The task is to find the share of S replaced by Se at which the mean nearest-neighbour distance of Cd2TeS (P3m1) reaches 2.600 Å, within 0.003 Å. Stillinger-Weber calculations in LAMMPS provide the answer. The available runs cover 0, 25, 50, 75 and 100 % and no settings in between.

We start at 25 % and obtain 2.611 Å. With the value too high and only one run done, we test 50 % to find the direction. It returns 2.624 Å. The linear estimate from the last two runs puts the target near 4 %. We run the closest setting, 0 %, and get 2.599 Å. The result lies within the tolerance, which ends the search after three runs.